Runs in GPAW with PBE are used to find the share of Ge replaced by Si at which the lattice parameter a of Ge (Cmcm) comes to 3.9156 Å, to within 0.0100 Å. Calculations are limited to 0, 25, 50, 87.5 and 100 %.

First run at 25 %: the result is 4.0103 Å. The value is above the target. With only one run the direction is unclear, so 87.5 % is tried next, giving 3.8827 Å. The target lies between the results at 25 % and 87.5 %, so the next run is at 50 %. It gives 3.9570 Å. The search ends without a match. 50 % and 87.5 % are neighbours among the available settings, and their results bracket 3.9156 Å, yet both fall outside the tolerance. The closer one is 87.5 %, with 3.8827 Å. Linear interpolation puts the target at about 71 %.

Summary of every run, earliest first.

| share replaced (%) | a (Å) |
|---|---|
| 25 | 4.0103 |
| 87.5 | 3.8827 |
| 50 | 3.9570 |